My aim was a crystal with an elastic constant C33 of 286 GPa, within 10 GPa, chosen from 15 crystals that contain scandium. I calculated each candidate's elastic constant C33 in turn with PET-OMat-S in UPET.

Before choosing, it helps to look at the formation energy of the candidates, which earlier calculations have already supplied. The table below gathers them.

```
candidate           formation energy (eV/atom)
ScTiInC (P-6m2)                         -0.633
ScVAs2 (R-3m)                           -0.754
YScPb (I4/mmm)                          -0.484
Sc7GaN8 (R-3m)                          -1.721
ScV2N2Cl (P-6m2)                        -1.120
ScTaFe4 (P6_3mc)                        -0.209
LaScGaN3 (P3m1)                         -0.956
Sc2AlN3 (P-3m1)                         -1.672
ScTlAg2S4 (I-4)                         -0.626
Sc2BiP (R-3m)                           -1.060
NaLi6Sc (R-3m)                           0.142
ScInCo6N2 (P4/mmm)                      -0.192
Sc2V2SiGe (P4mm)                        -0.631
Sc5In2N7 (I-4m2)                        -1.176
Li2Sc2Sn (P4/mbm)                       -0.195
```

To pick the next candidate, I leaned on a pattern seen in earlier results for crystals that contain scandium: where the formation energy is higher, the elastic constant C33 is mostly lower.

I began with NaLi6Sc and got 26 GPa.

That is too low, so next comes a crystal with a lower formation energy: LaScGaN3, with -0.956 eV/atom. It gives 295 GPa.

With this, the search is over: this crystal is the one I was after.